We are looking among 12 films that contain cadmium for one with an electron affinity of 3.973 eV, give or take 0.050 eV. Candidates are calculated one by one with PBEsol in VASP.

Earlier calculations give the following band gap for each candidate.

| candidate | crystal structure | film | band gap (eV) |
|---|---|---|---|
| Zn2Cd3Se2S3(11-20) | R3m | 4.1 Å | 2.19 |
| Mg4CdO5(010) | Immm | 4.4 Å | 2.20 |
| Zn2CdSe3(10-10) | P6_3mc | 3.5 Å | 1.92 |
| HgCdSe2(11-20) | P3m1 | 4.3 Å | 1.75 |
| Cd5Te4Se(010) | R3m | 9.1 Å | 1.38 |
| Cd4HgTe5(100) | Imm2 | 4.6 Å | 1.80 |
| CdSnO3(001) | Pnma | 5.5 Å | 0.95 |
| MgCd2Te2Se(11-20) | P3m1 | 6.7 Å | 1.80 |
| CdPbSeS(11-20) | R3m | 8.2 Å | 1.23 |
| CdPb3Te4(11-20) | R-3m | 4.5 Å | 1.12 |
| MgZn3Cd2S6(10-10) | P31m | 17.6 Å | 2.08 |
| Cd5HgTe3Se3(010) | Cm | 20.0 Å | 0.52 |

Among films that contain cadmium, those with a larger band gap mostly have a smaller electron affinity, judging by earlier results. That shapes which candidate we try.

Our first run is on Mg4CdO5(010), which gives 2.956 eV.

That is too low, so we move to a crystal with a smaller band gap: Cd5Te4Se(010), at 1.38 eV. It gives 3.967 eV.

That matches the target of 3.973 eV, and the search ends with this crystal.